To find an ionisation energy of 3.3 eV, within 0.1 eV, among 9 films that contain zirconium, we evaluate the candidates one at a time with PBEsol in SIESTA 5.4.2. All calculations start from structures that PBE had already relaxed.

Earlier calculations supply the band gap for all candidates, and the table below lists them.

```
candidate       crystal structure    film  band gap (eV)
Sr2ZrTiO6(100)               I4/m   5.7 Å          3.488
ZrGeO4(100)                 I-4m2   3.9 Å          3.017
ZrO2(100)                  Pca2_1  10.6 Å          3.644
ZrHfO4(001)                  P2_1  15.9 Å          3.220
ZrSiC2(11-20)                 R3m   9.9 Å          0.736
ZrTiO4(100)                  C2/m  10.3 Å          1.901
ZrTiS4(010)                P2_1/m   3.7 Å          1.363
MgZrN2(11-20)                R-3m   6.4 Å          1.656
MgZrO3(11-20)                 R3c  10.7 Å          3.752
```

Among films that contain zirconium, a larger band gap mostly goes with a higher ionisation energy, as earlier results show. The search uses this to pick candidates.

We begin with Sr2ZrTiO6(100) and obtain 5.1 eV.

The value lies above the target, and ZrTiO4(100), with a smaller band gap of 1.901 eV, comes next. The calculation yields 5.8 eV.

For ZrTiO4(100), the value moves the wrong way despite its band gap, which shows the limits of the rule of thumb. The search continues. To bring the result down, the next candidate is ZrSiC2(11-20), whose band gap of 0.736 eV is smaller. It gives 3.3 eV.

This meets the target of 3.3 eV, so this crystal is the one sought.